Finding the biaxial strain in the (001) plane at which LiZnAs (half-Heusler) reaches a given volume per atom

We wish to determine the biaxial strain in the (001) plane for which LiZnAs (half-Heusler) has a volume per atom of 15.64 Å³, allowing a tolerance of 0.03 Å³. Each trial is a calculation with LDA, carried out in GPAW 26.7.0. Runs may be carried out at -3, -2, -1 and 0 %, and at no other settings.

We begin at 0 %, which yields 16.31 Å³.

Because stretching a crystal usually gives it more volume, a result that is too high tells us on which side of the current setting to look. The next run uses −2 % and yields 15.88 Å³.

A linear estimate from the last two results places the target near −3.1 %. We therefore run at −3 %, the nearest setting available, and obtain 15.66 Å³.

This value is close enough to 15.64 Å³, and the search is complete after three runs.

We now collect the runs described above in a single table, keeping the order in which they were made.

| strain (%) | volume per atom (Å³) |
|---|---|
| 0 | 16.31 |
| −2 | 15.88 |
| −3 | 15.66 |